At which strain along [010] under uniaxial stress does the band gap of Li5PS4Cl2 (Amm2) reach 2.543 eV, within 0.010 eV? Calculations with LDA in GPAW 26.7.0 answer this question. With PBEsol, the crystal structures had been relaxed prior to the calculations reported here. Runs are restricted to -4.5, -3, -1.5 and 0 %, and no intermediate settings can be computed.

At −3 %, the first run gives 2.411 eV.

One run leaves the direction open, and the value is too low. The second run, at −1.5 %, gives 2.478 eV.

Drawing a straight line through the last two results puts the target near 0.0 %, so the next run is at 0 %. It gives 2.542 eV.

With this, the search is complete after three runs.